Finding a crystal with a given refractive index among crystals that contain tellurium

Which of 11 crystals that contain tellurium has a refractive index of 2.812, within 0.040? The refractive index is calculated for one candidate at a time with PBEsol in VASP. Earlier calculations give the minimum direct gap of each candidate:

| candidate | structure | minimum direct gap (eV) |
|---|---|---|
| Mg3TeO6 | R-3 | 3.32 |
| LiYTe2 | R-3m | 1.96 |
| Ca2MgTe3 | P-3m1 | 2.37 |
| Al2CdTe4 | P-42m | 1.52 |
| CaAl2Te4 | P-42m | 1.41 |
| ZnBeTe2 | P3m1 | 1.83 |
| CaTeO4 | I4_1/a | 2.04 |
| MgTe | rock salt | 2.25 |
| Mg5Te4Se | I-4 | 2.28 |
| ZnPbTeSe | R3m | 1.32 |
| CaTe | P6_3/mmc | 2.33 |

Earlier calculations on crystals that contain tellurium show minimum direct gaps and refractive indices mostly moving in opposite directions: a larger minimum direct gap tends to come with a lower refractive index. The search relies on this. We begin with Ca2MgTe3. Its refractive index comes out as 2.724. The value is too low. Moving to a smaller minimum direct gap, we take Mg5Te4Se, whose minimum direct gap is 2.28 eV, and obtain 2.340. Mg5Te4Se goes against the rule of thumb, since its result lies further from the target. The minimum direct gap alone does not decide the outcome. To raise the value, the next choice has a smaller minimum direct gap: Al2CdTe4, with 1.52 eV, giving 2.911. The last two results, joined by a straight line, point to a minimum direct gap of roughly 1.65 eV. Among those left, ZnBeTe2 is closest at 1.83 eV, and its result is 2.840. With this result, the crystal fits the target of 2.812, and no further candidates are needed. The search took four runs.